Looking among crystals that contain hafnium for one with a given band gap

To find a crystal among 11 crystals that contain hafnium with a band gap of 5.316 eV (within 0.200 eV), I calculated candidates one at a time using SCAN in VASP. The crystal structures had been relaxed with PBEsol before these calculations. The table lists the known mean atomic mass for each candidate.

```
candidate  structure  mean atomic mass (u)
Hf3TiO8        I-42m                    59
ZrHfO4          P2_1                    56
HfTiTa2N4       P2/m                    81
HfTaCN          P3m1                    96
HfGeO4          Pmmn                    53
HfVWC2           R3m                    87
Hf2GeN4           Pm                    69
Zr3HfN4        P-6m2                    64
HfPt            Cmcm                   187
Zr4HfO10      I4/mmm                    47
ZrHfSi2O8      I-4m2                    38
```

Among crystals that contain hafnium, a higher mean atomic mass mostly goes with a smaller band gap, at least in earlier results. That is a useful guide here.

First up is ZrHfO4, which gives 4.566 eV. With the last result too low, Zr4HfO10 follows (mean atomic mass 47 u, which is lower), and it gives 3.921 eV. That moved away from the target for Zr4HfO10, so the rule based on mean atomic mass clearly has limits. With the last result too low, ZrHfSi2O8 follows (mean atomic mass 38 u, which is lower), and it gives 5.391 eV. Close enough: this is the crystal that was wanted.